# Step by step: choosing the biaxial strain in the (001) plane for a wanted minimum direct gap in Si2GeN4 (Pm)

In this example, the question is at which biaxial strain in the (001) plane the minimum direct gap of Si2GeN4 (Pm) reaches 5.02 eV, within 0.02 eV. To answer it, we run calculations with HSE06@PBE in GPAW. As a preparation step, all crystal structures were relaxed with PBE. Keep in mind that runs can only be done at the following settings: -1, 0, +1 and +2 %.

The first calculation, at 0 %, gives 4.95 eV. That is too low. With only one run, we do not yet know which way to go, so a second run is made at +2 %. It gives 4.71 eV. A straight line through the last two runs reaches the target at about -0.6 %. The nearest available setting is -1 %, which gives 5.03 eV. We are now within the tolerance, which ends the search after three runs.

The table below lists every run described above, in the order in which it was made.

| strain (%) | minimum direct gap (eV) |
|---|---|
| 0 | 4.95 |
| 2 | 4.71 |
| -1 | 5.03 |